The effective hole mass of Bi5SbTe9 (Cm) should come to 0.408 mₑ, within 0.030 mₑ. The question is which share of Te replaced by S achieves this. Runs with r2SCAN+D3(BJ) in VASP 6.6.1 are used to find out. Settings are fixed in advance. They are 0, 11.1, 77.8 and 100 %, and runs are possible at these only.

The first run is at 100 %. It gives 0.832 mₑ. Run one sat at the edge of the available settings. It came out too high. The remaining candidates all lie on one side. Next is 77.8 %. Its value is 0.486 mₑ. The last step went the right way. It did not go far enough. The next run is at 11.1 %. It gives 0.396 mₑ. This lies within the tolerance. The search took three runs.